## Locating a target density among crystals of space group Pm-3m that contain boron

A density of 14.88 g/cm³, to within 0.20 g/cm³, is the aim of a search among 9 crystals of space group Pm-3m that contain boron. Candidates are calculated one at a time with PBE in the unnamed code.

Each candidate is listed below with its mean atomic mass, known in advance.

\begin{tabular}{lr}
\hline
candidate & mean atomic mass (u) \\
\hline
CaB6 & 14.99 \\
RuB4 & 28.86 \\
ZrAl3B3N & 27.33 \\
Ti2B3 & 25.63 \\
Sr3BBi & 96.53 \\
W3MoB & 131.66 \\
Y3BO4 & 42.69 \\
Cr3RhB & 53.94 \\
B6Br & 20.68 \\
\hline
\end{tabular}

Earlier results for crystals of space group Pm-3m that contain boron show that a higher mean atomic mass mostly goes with a higher density. This is used to guide the choice. The first candidate is CaB6, for which a density of 2.44 g/cm³ is obtained. This is too low, so a crystal with a higher mean atomic mass is taken next: W3MoB, with 131.66 u. It gives 14.75 g/cm³. The target value of 14.88 g/cm³ is reached with this crystal, after two runs in total.